Choosing the pressure at which GaSb (zinc blende) attains a required volume per atom

This section looks for the pressure at which the volume per atom of GaSb (zinc blende) comes to 27.0 Å³ (to within 0.1 Å³). The calculations use LDA in ABINIT. Calculations can be run only at the following settings: 0, 1, 2, 3 and 4 GPa.

The first run, at 0 GPa, gives 27.6 Å³. The value so far is too high. Since pressure lowers the volume per atom, the next setting to try is 1 GPa, which gives 27.2 Å³. We are closer but not yet there. A run further on, at 2 GPa, yields 26.7 Å³. The search ends without a setting that fits. Between 1 GPa and 2 GPa, which sit next to each other among the available settings, the results bracket 27.0 Å³ but both miss the tolerance. The nearer one is 1 GPa, giving 27.2 Å³, and a straight-line estimate places the target at about 1.4 GPa.